Which of 12 films that contain mercury has a minimum direct gap of 1.44 eV, within 0.05 eV? The minimum direct gap is calculated for one candidate at a time with r2SCAN in VASP.

From earlier calculations, the candidates have the following mean nearest-neighbour distances.

| candidate | crystal structure | film | mean nearest-neighbour distance (Å) |
|---|---|---|---|
| Mg3HgSe2S2(11-20) | P3m1 | 6.2 Å | 2.454 |
| Cd2HgTeS2(11-20) | P3m1 | 8.6 Å | 2.554 |
| ZnHg2Te3(010) | Imm2 | 6.9 Å | 2.703 |
| MgHg2S3(11-20) | P3m1 | 6.2 Å | 2.449 |
| K4HgP2(11-20) | R-3m | 5.6 Å | 2.850 |
| ZnHg4Te5(11-20) | R3m | 9.1 Å | 2.726 |
| MgHgTeSe(11-20) | R3m | 4.4 Å | 2.595 |
| Cd2HgS3(11-20) | P3m1 | 4.1 Å | 2.465 |
| MgHgSe2(11-20) | R3m | 4.3 Å | 2.526 |
| CdHgSeS(11-20) | R3m | 4.3 Å | 2.508 |
| ZnHgSeS(11-20) | P3m1 | 6.1 Å | 2.362 |
| Zn5HgTe6(010) | Cm | 13.0 Å | 2.630 |

Candidates are selected according to a trend among films that contain mercury: earlier results show that a larger mean nearest-neighbour distance mostly goes with a smaller minimum direct gap.

Starting with K4HgP2(11-20), the result is 0.81 eV. Since the value is too low, ZnHg2Te3(010) follows, with its smaller mean nearest-neighbour distance of 2.703 Å. The result is 1.29 eV. The last two results, joined by a straight line, point to a mean nearest-neighbour distance near 2.657 Å. Among those left, Zn5HgTe6(010) at 2.630 Å is closest, and it gives 1.69 eV. No untried candidate has a mean nearest-neighbour distance between 2.630 Å and 2.703 Å, the interval in which the sought crystal is expected to lie according to the results so far and the rule guiding the search. The search therefore closed with ZnHg2Te3(010) as the closest case, at 1.29 eV.